Tuning the density of ZrNb2MoN4 (P-3m1) by biaxial strain in the (11-20) plane

Calculations with PET-OMAD-S, done in UPET, are used to find the biaxial strain in the (11-20) plane at which the density of ZrNb2MoN4 (P-3m1) comes to 8.159 g/cm³, within a tolerance of 0.020 g/cm³. For reference, the available settings are -2, -1, 0, +1 and +2 %, and no others.

We begin at −1 %, which gives 8.358 g/cm³.

The value so far is too high. Since stretching a crystal usually lowers its density, the next run moves to +1 %, which gives 8.161 g/cm³.

The result meets the target within the tolerance, which ends the search after two runs.